### Search of crystals that contain phosphorus for a set value of band gap

A band gap of 0.7 eV, to within 0.1 eV, is sought among 11 crystals that contain phosphorus. Each candidate in turn is calculated with HSE06 in VASP 6.6.1. The geometries were taken from an earlier relaxation with r2SCAN. Each candidate is listed below together with its mean atomic mass, which is already known.

```
candidate          mean atomic mass (u)
Sn3P2 (Pn-3m)                     83.62
AlIn3As2P2 (P1)                   72.90
In8As5P3 (Amm2)                   86.63
AlIn2P2N (P3m1)                   55.43
SnSbPS6 (R3)                      51.53
Sr2Au2AsP (P-6m2)                112.51
In4BiSbP2 (Pm)                   106.50
Ga4AsP3 (P-43m)                   55.84
GaB2SbP2 (P3m1)                   45.84
CaCd2P2 (P-3m1)                   65.37
In6As5P (Pm)                      91.21
```

Earlier results for crystals that contain phosphorus show that those with a higher mean atomic mass mostly have a smaller band gap. This trend, which holds for crystals that contain phosphorus, guides the choice of candidates. The search starts with CaCd2P2, which gives 1.6 eV. The result is above the target, which points to a crystal with a higher mean atomic mass. In6As5P, whose mean atomic mass is 91.21 u, gives 0.5 eV. A straight line through the last two results puts the target at a mean atomic mass of about 86.51 u. Of the candidates left, In8As5P3 comes closest (86.63 u), and it gives 0.7 eV. The search therefore ends here, after three runs, with this crystal as the answer.